We want the pressure that brings the heat capacity at 300 K of FeS2 (Pa-3) to 19.20 J/(K·mol of atoms), with a tolerance of 0.07 J/(K·mol of atoms). To find it, we run calculations with PBEsol in VASP 6.6.1 at several settings. For this exercise, a calculation can be done at 0, 5, 10, 15 and 20 GPa, but not in between or beyond these values.

As a starting point we take 0 GPa, which gives 20.26 J/(K·mol of atoms).

We began at one end of the range and got a value above the target. The search can only continue in one direction now. Trying 10 GPa gives 19.54 J/(K·mol of atoms).

Using a linear estimate through the last two points gives about 14.7 GPa. The nearest setting is 15 GPa, and there the value is 19.23 J/(K·mol of atoms).

We are within the tolerance now, and the search stops.